For ZnO2 (Pa-3) I looked for the biaxial strain in the (001) plane that gives a volume per atom of 9.556 Å³, accepting a deviation of up to 0.030 Å³. The calculations were done with PBEsol in the unnamed code. Runs are available only at -4.5, -3, -1.5 and 0 %.

A first calculation at 0 % yields 9.618 Å³. Status: the value is too high. From physics, stretching a crystal usually gives it more volume. I therefore ran -1.5 % next, which returned 9.466 Å³. No setting meets the target. The target of 9.556 Å³ lies between the results for -1.5 % and 0 %, which are neighbours, but neither is within tolerance. The closest is 0 % with 9.618 Å³. A straight line between the two results reaches 9.556 Å³ at about -0.6 %.